# MoTe2 (P6_3/mmc): adjusting biaxial strain in the (0001) plane to reach a set density

We looked for the biaxial strain in the (0001) plane at which MoTe2 (P6_3/mmc) has a density of 8.074 g/cm³, to within 0.020 g/cm³, using LDA in CP2K 2026.2. The possible settings were -2, -1, 0, +1 and +2 %, and runs were restricted to these.

At -1 %, the first calculation gave 7.959 g/cm³.

Because stretching a crystal usually lowers its density and the last result was too low, the next setting followed directly: -2 %. Its run gave 8.075 g/cm³. That result met the target of 8.074 g/cm³, and no further runs were made.